The mean nearest-neighbour distance across crystals of space group P4/mmm and the crystal closest to a target

Out of 11 crystals of space group P4/mmm, we want the one with a mean nearest-neighbour distance of 2.1346 Å, within 0.0400 Å. Candidates are calculated in turn with SevenNet-l3i5, using SevenNet 0.13.0.

Listed below is the known mean atomic mass for each of the candidates.

| candidate | mean atomic mass (u) |
|---|---|
| NiPd | 82.6 |
| V3Mo | 62.2 |
| LaTiTeO2 | 69.3 |
| SrCaSn2Se6 | 83.9 |
| Ba2ZrTiO6 | 51.0 |
| Ba2TaFeO6 | 60.7 |
| KNaTa2S6 | 61.6 |
| La2In8Co | 114.1 |
| KCeRu2O6 | 47.7 |
| NaCuO | 34.2 |
| GaInTe2 | 109.9 |

In earlier results for crystals of space group P4/mmm, the mean nearest-neighbour distance was mostly larger where the mean atomic mass was higher. This tells us which candidate to try next.

The first calculation, for NaCuO, gives a mean nearest-neighbour distance of 2.0226 Å. Below the target, so a higher mean atomic mass is next: KCeRu2O6 with 47.7 u. Result: 2.1211 Å. That matches the target 2.1346 Å within the tolerance, so this is the crystal we wanted.